**Searching among films with (10-10) faces for a chosen surface energy**

This search covers 10 films with (10-10) faces. The aim is a surface energy of 3.588 J/m², within 0.100 J/m², calculated with PET-MAD-S 1.6 in UPET, one crystal after another. For each candidate, the mean nearest-neighbour distance is already known from earlier calculations. The table collects these values.

<table>
<tr><th>candidate</th><th>crystal structure</th><th>film</th><th>mean nearest-neighbour distance (Å)</th></tr>
<tr><td>HfTa2C3(10-10)</td><td>P-3m1</td><td>8.3 Å</td><td>2.08</td></tr>
<tr><td>ZrHf(10-10)</td><td>R-3m</td><td>4.6 Å</td><td>2.96</td></tr>
<tr><td>Ti2CN(10-10)</td><td>R-3m</td><td>4.3 Å</td><td>1.96</td></tr>
<tr><td>Ba4CdHgSn2(10-10)</td><td>R-3m</td><td>8.7 Å</td><td>3.51</td></tr>
<tr><td>TaN(10-10)</td><td>P-62m</td><td>15.1 Å</td><td>2.03</td></tr>
<tr><td>InSb(10-10)</td><td>wurtzite</td><td>15.9 Å</td><td>2.81</td></tr>
<tr><td>Al3Pt2(10-10)</td><td>P-3m1</td><td>3.6 Å</td><td>2.45</td></tr>
<tr><td>LiMg2(10-10)</td><td>R32</td><td>7.9 Å</td><td>3.04</td></tr>
<tr><td>IrTe2(10-10)</td><td>CdI2 type</td><td>10.2 Å</td><td>2.61</td></tr>
<tr><td>MgTe(10-10)</td><td>wurtzite</td><td>16.0 Å</td><td>2.76</td></tr>
</table>

Among films with (10-10) faces, a larger mean nearest-neighbour distance mostly goes with a lower surface energy, according to earlier results. The search uses this to pick candidates.

We begin the search at Al3Pt2(10-10), which yields 2.057 J/m².

That is too low, so we move to a crystal with a smaller mean nearest-neighbour distance: Ti2CN(10-10), at 1.96 Å. It gives 3.595 J/m².

This is the crystal we want, and the search ends.